The task is to pick, from 11 crystals that contain niobium, a crystal whose density of states near the Fermi level is 0.66 states/eV per atom, give or take 0.04 states/eV per atom. Each candidate is calculated in turn with LDA, using SIESTA. Earlier calculations give us the mean nearest-neighbour distance of every candidate. These values are collected in the following table.

```
candidate  structure  mean nearest-neighbour distance (Å)
NbVSiC           R3m                                2.197
KCaNbWO6       F-43m                                2.109
TaNbP2          Pmm2                                2.505
NbMoS4           R3m                                2.421
NbVC            P2/m                                2.050
NbPtRu2      Heusler                                2.674
TiNbRu2       P4/mmm                                2.637
NbCo2Rh       P4/mmm                                2.577
MgNb3          Pm-3n                                2.675
NbV3SiC3        Immm                                2.078
HfTa2NbC4        R3m                                2.217
```

Earlier calculations on crystals that contain niobium show a trend that guides our choice: crystals of this kind with a larger mean nearest-neighbour distance mostly have a higher density of states near the Fermi level.

To begin, we calculate NbVSiC and obtain a density of states near the Fermi level of 0.89 states/eV per atom. The result is above the target. Moving to a smaller mean nearest-neighbour distance leads to NbV3SiC3, whose mean nearest-neighbour distance is 2.078 Å. The calculation gives 0.65 states/eV per atom. We can stop here: this crystal meets the target of 0.66 states/eV per atom.